For GaInCu2O4 (Pnnm), the biaxial strain in the (100) plane is to be found at which the band gap equals 0.326 eV within 0.010 eV. Runs are made with LDA in GPAW 26.7.0. Structural relaxation was carried out in advance with PBE. Runs are limited to the following settings: -1, 0, +1 and +2 %.

At 0 %, a value of 0.403 eV is obtained.

This is too high. Since one run does not show which direction to take, a second run is made at −1 %, giving 0.483 eV.

The last two runs, joined by a straight line, put the target at roughly +1.0 %. The run is made at +1 %, the nearest available setting, and gives 0.330 eV.

The tolerance is met, and no further runs are needed. In all, three runs were made.